Thickness of a film with (11-20) faces required for a target ionisation energy of GaAgO2 (P3m1)

Target: an ionisation energy of 6.07 eV for GaAgO2 (P3m1), within 0.01 eV, set by thickness of a film with (11-20) faces. Runs use PBE in CP2K 2026.2. The crystal structures were relaxed beforehand with PBEsol. Runs can be performed at 4.7, 6.3, 7.8 and 9.4 Å and at no other setting.

A first run at 6.3 Å yields 6.10 eV. This is too high, and one run does not show which way to go, so a second run follows at 9.4 Å. It gives 5.94 eV.

With the target between the results at 6.3 Å and 9.4 Å, the next run at 7.8 Å gives 6.07 eV. The result is within the tolerance, so the search stops here, after three runs.